Searching films that contain mercury for a chosen electron affinity

Which of 14 films that contain mercury has an electron affinity of 4.37 eV, within 0.05 eV? The electron affinity is calculated with PBEsol in VASP 6.6.1, one candidate at a time.

The table below gives the band gap of every candidate, taken from earlier calculations.

```
candidate          crystal structure    film  band gap (eV)
Zn3HgS4(010)                      Cm   5.8 Å           2.14
Zn2HgTe2Se(100)                 Imm2   8.6 Å           1.13
KHgS(001)                       C2/m  14.2 Å           1.08
MgBeHgS3(11-20)                 P3m1   5.8 Å           2.12
HgGeSb2(11-20)                   R3m   4.5 Å           0.42
Mg3Zn2HgO6(100)                   C2   4.9 Å           1.44
Hg5SeS4(100)                   I-4m2   6.3 Å           0.76
Hg2TeSe(11-20)                  P3m1   8.9 Å           0.76
Cd2HgSeS2(11-20)                P3m1   4.2 Å           1.70
Mg3HgSe2S2(11-20)               P3m1   4.1 Å           2.56
ZnHgSe2(11-20)                   R3m   6.2 Å           1.16
Hg5TeSe4(100)                  I-4m2   6.6 Å           0.54
HgSe(10-10)                 wurtzite   7.5 Å           0.54
Hg2AsI(11-20)                    R3m   6.7 Å           1.57
```

The search relies on a trend seen in earlier results for films that contain mercury. Those with a larger band gap mostly have a smaller electron affinity.

First comes Zn3HgS4(010), with an electron affinity of 3.92 eV. Too low. The search moves to a smaller band gap and takes Cd2HgSeS2(11-20) (1.70 eV). Its result is 4.02 eV. Since the value is too low, Mg3Zn2HgO6(100) is chosen next for its smaller band gap, 1.44 eV. It gives 4.31 eV. The value lies below the target, so the next candidate needs a smaller band gap. ZnHgSe2(11-20), with 1.16 eV, gives 4.35 eV. That matches the target of 4.37 eV, so this is the crystal sought. The search stops here.